I looked for a crystal among 9 crystals of space group Fm-3m that contain bromine whose band gap is 3.92 eV to within 0.20 eV, computing one at a time with MS2 in VASP 6.6.1. The crystal structures used here were relaxed with r2SCAN first. The table gives the mean atomic mass, known beforehand for all candidates.

```
candidate   mean atomic mass (u)
K2TeBrF6                      40
Cs2TeBrF6                     59
Rb2TeBrF6                     49
Cs3LuBr6                     105
Cs2AgBiBr6                   106
K2TaBr6                       82
Cs3LaBr6                     102
Cs3YBr6                       97
Cs3ScBr6                      92
```

For crystals of space group Fm-3m that contain bromine, previous calculations show mean atomic mass and band gap mostly rising together: a higher mean atomic mass, a larger band gap. The choice follows from that. I started with Cs3LuBr6. Its band gap comes out as 4.79 eV. Since the value is too high, the next candidate is Cs3YBr6, whose mean atomic mass is lower (97 u). Result: 4.80 eV. Cs3YBr6 breaks the rule of thumb and moves away from the target. The mean atomic mass isn't everything. Since the value is too high, the next candidate is Cs3ScBr6, whose mean atomic mass is lower (92 u). Result: 3.92 eV. So this one matches 3.92 eV, and the search ends here.